## Matching a wanted band gap within crystals of space group R-3m

This search looks among 8 crystals of space group R-3m for one whose band gap equals 0.633 eV, within 0.050 eV. Candidates are calculated one after the other with LDA in Quantum ESPRESSO. The crystal structures used here were relaxed beforehand with r2SCAN+rVV10. For all candidates, the mean atomic mass is available before the search begins. The values are as follows.

| candidate | mean atomic mass (u) |
|---|---|
| SnSb2Te4 | 125 |
| In2GeTe4 | 116 |
| GaS | 51 |
| Pb4Sb2Te2S5 | 114 |
| InS | 73 |
| PbSb2Te4 | 137 |
| BS | 21 |
| AlS | 30 |

Previous results for crystals of space group R-3m point to a common trend, in which candidates with a higher mean atomic mass mostly have a smaller band gap. This trend is used to pick the next candidate.

1. The first crystal to be calculated is BS, and the result is 1.800 eV.
2. Since the value is too high, a candidate with a higher mean atomic mass is chosen next. This is Pb4Sb2Te2S5, whose mean atomic mass is 114 u, and its result is 0.160 eV.
3. By a straight line through the two latest results, the target lies near a mean atomic mass of 87 u. So next is InS, at 73 u: 0.527 eV.
4. From the last two points, a straight line predicts a mean atomic mass of roughly 61 u. The nearest remaining crystal is GaS, with 51 u. It yields 1.345 eV.

The search ends here without a match. Judging by the results so far and the rule that guided the search, the wanted crystal should have a mean atomic mass between 51 u and 73 u, yet none of the untried candidates falls in that range. The closest result came from InS, at 0.527 eV.